Calculations with GFN1-xTB in tblite were used to find the biaxial strain in the (001) plane at which the volume per atom of Co2Ni2Si3Ge (Pm) came to 12.750 Å³, to within 0.009 Å³. Runs were available for -1.5, -1, -0.5 and 0 %, and only for these.

The search began at 0 %, which gave 12.924 Å³.

The value so far was too high. Because stretching a crystal usually gives it more volume, the next run used -0.5 %, which gave 12.865 Å³.

The straight line through the last two points crossed the target at about -1.47 %. At -1.5 %, the nearest setting, the result was 12.751 Å³.

With this the target of 12.750 Å³ was met within the tolerance, and the search stopped.

All runs are collected in the table below, in the sequence in which they were performed.

```json
[
  {"strain (%)": 0, "volume per atom (Å³)": 12.924},
  {"strain (%)": -0.5, "volume per atom (Å³)": 12.865},
  {"strain (%)": -1.5, "volume per atom (Å³)": 12.751}
]
```